We want the density of CoNiCu2 (P3m1) at 9.106 g/cm³, within 0.020 g/cm³, and need the biaxial strain in the (0001) plane that gets us there. Method: PET-OMat-S, program: UPET 0.3.1. The available settings are limited to -2.4, -1.6, -0.8 and 0 %, and the answer must be sought among these.

First run at 0 %: 9.020 g/cm³. The value so far is too low. Since stretching a crystal usually lowers its density, the next run uses -1.6 %, which gives 9.225 g/cm³. A straight line through the last two runs hits the target at about -0.67 %. The nearest available setting is -0.8 %, which gives 9.120 g/cm³. This falls within the tolerance of the target, and the search ends after three runs.